I search 11 crystals with the half-Heusler structure that contain antimony for a maximum atomic spin moment of 4.1 μB ± 0.2 μB, calculating one candidate after another with PBEsol in VASP.

Known mean nearest-neighbour distances from earlier calculations, one per candidate:

| candidate | mean nearest-neighbour distance (Å) |
|---|---|
| GdNiSb | 2.732 |
| ErNiSb | 2.709 |
| MnIrSb | 2.611 |
| GdPtSb | 2.844 |
| FeNiSb | 2.495 |
| TmNiSb | 2.711 |
| MnPdSb | 2.650 |
| CrNiSb | 2.511 |
| MnAuSb | 2.745 |
| TiFeSb | 2.543 |
| MnPtSb | 2.659 |

Guide for the choice: in earlier results for crystals with the half-Heusler structure that contain antimony, crystals with a larger mean nearest-neighbour distance have mostly had a larger maximum atomic spin moment.

My first run is for GdPtSb. The maximum atomic spin moment is 6.8 μB. That is too high, so I turn to a crystal with a smaller mean nearest-neighbour distance: ErNiSb, at 2.709 Å. It gives 2.6 μB. Drawing a straight line through the last two points, I expect the target at a mean nearest-neighbour distance of roughly 2.757 Å. I pick MnAuSb (2.745 Å) and get 4.1 μB. MnAuSb meets the target with 4.1 μB, after three runs.